Target: a degree of spin polarisation near the Fermi level of 98 % (within 3 %) among 14 crystals of space group F-43m. Candidates are calculated one at a time with PBE using VASP 6.6.1. The geometries were relaxed with PBEsol prior to these calculations.

For every candidate the mean atomic mass is available beforehand:

```
candidate   mean atomic mass (u)
CoNi2Ru                       69
SrCaScReO6                    45
Mn2FePt                       90
SrCaFeBiO6                    49
FeCoNi2                       58
RbKRhF6                       38
MnCoNi2                       58
BeCoNiGe                      50
KNaVF6                        25
FePd2Pt                      116
CoCuAgMo                      82
NbFeCoSi                      59
CoNi2Mo                       68
MnNiRhSn                      84
```

In earlier results for crystals of space group F-43m, those whose mean atomic mass is higher mostly have a lower degree of spin polarisation near the Fermi level. The selection follows this rule, restricted to crystals of space group F-43m. A first calculation for SrCaScReO6 yields 32 %. Too low: the search moves to a lower mean atomic mass, choosing KNaVF6 (25 u). The result is 100 %. This crystal is the one sought, and the search ends after two runs.